To find which of 11 crystals of space group P3m1 reaches an effective hole mass of 0.34 mₑ (within 0.04 mₑ), I ran WC in FLEUR on one candidate after another. The structures were relaxed beforehand with PBEsol, not with the method used for these values.

I collected the minimum direct gap of the candidates from earlier calculations in this table:

```
candidate   minimum direct gap (eV)
SiSnC2                         1.96
AlBN2                          4.99
CaHfS3                         1.44
BaHfS3                         1.66
MgZnHgS3                       0.79
YScN2                          1.86
Si3PbC4                        1.15
La2YAlO6                       2.91
MgZn3Se2S2                     1.66
YAl2GaN4                       2.24
ScAl3N4                        3.00
```

In earlier results for crystals of space group P3m1, the ones with a larger minimum direct gap mostly had a larger effective hole mass, which is what I used here.

I began with ScAl3N4. Its effective hole mass comes out at 1.32 mₑ.

With the value too high, the next candidate is YScN2, with a smaller minimum direct gap (1.86 eV). It yields 0.44 mₑ.

Since the value is too high, the next choice is BaHfS3, whose minimum direct gap is smaller at 1.66 eV. The result is 0.86 mₑ.

That result for BaHfS3 goes against the trend, so the minimum direct gap alone doesn't decide it. I continued from this point. Since the value is too high, the next choice is Si3PbC4, whose minimum direct gap is smaller at 1.15 eV. The result is 0.59 mₑ.

With the value too high, the next candidate is MgZnHgS3, with a smaller minimum direct gap (0.79 eV). It yields 0.34 mₑ.

This crystal is the one I was searching for.